### The formation energy of crystals that contain tungsten: a search for a target value

The task is to find, among 11 crystals that contain tungsten, a crystal with a formation energy of -1.3619 eV/atom, give or take 0.0700 eV/atom. Calculations with PBEsol, carried out in VASP 6.6.1, are made for one candidate after another.

From earlier calculations, we know the mean nearest-neighbour distance of each candidate. The values are collected in the table below.

| candidate | structure | mean nearest-neighbour distance (Å) |
|---|---|---|
| TaRu9W2 | P-3m1 | 2.6886 |
| NbW2 | CdI2 type | 2.7556 |
| BaMnWSiO6 | F-43m | 2.1178 |
| Gd2WSiO8 | I-4 | 1.8354 |
| ReWO6 | Fm-3m | 1.8837 |
| WSb2Se6 | Aea2 | 2.4841 |
| Ta3WC2 | P-3m1 | 2.1564 |
| CrWS6 | P4/nmm | 2.1553 |
| PtW | P4/mmm | 2.7102 |
| Nb6WAs5C2 | P3m1 | 2.4571 |
| PtWO4 | Cmmm | 1.9660 |

Among crystals that contain tungsten, a larger mean nearest-neighbour distance has mostly gone together with a higher formation energy in earlier results, and the search uses this to decide which candidate to try.

Our first calculation is for Nb6WAs5C2, and it returns a formation energy of -0.4297 eV/atom. Because the last value is too high, the next candidate should have a smaller mean nearest-neighbour distance. CrWS6, at 2.1553 Å, is chosen and yields 0.0559 eV/atom. The calculation for CrWS6 goes against the rule of thumb, since the result moved away from the target. Other factors besides the mean nearest-neighbour distance matter, but we continue the search. Since the value lies above the target, we turn to a crystal with a smaller mean nearest-neighbour distance, namely Gd2WSiO8 with 1.8354 Å, and obtain -3.0373 eV/atom. From the last two points, a straight line reaches the target at a mean nearest-neighbour distance of about 2.0087 Å. We therefore calculate PtWO4, whose mean nearest-neighbour distance of 1.9660 Å is closest, and obtain -1.3394 eV/atom. This crystal is therefore the one the search was looking for.